The aim here is to find the biaxial strain in the (001) plane that gives MgSiO3 (C2/c) a minimum direct gap of 4.970 eV, within 0.010 eV. I ran the calculations with PBE in CP2K. I took the crystal structures as relaxed with r2SCAN and did not relax them again. Runs can be done at -3, -1.5, 0, +1.5 and +3 % and at no other setting.

The first run, at 0 %, gave 4.897 eV. The result lies below the target, but one run says nothing about the direction, so I added a run at +3 %. That gave 4.777 eV. A straight line through the last two runs reaches the target at about -1.8 %. The nearest setting available is -1.5 %, and it gave 4.934 eV. A linear estimate from the last two runs points to about -2.5 %. I used -3 %, the closest available setting, and it gave 4.975 eV. So -3 % is the setting I was looking for: it gives 4.975 eV. The search ended after four runs.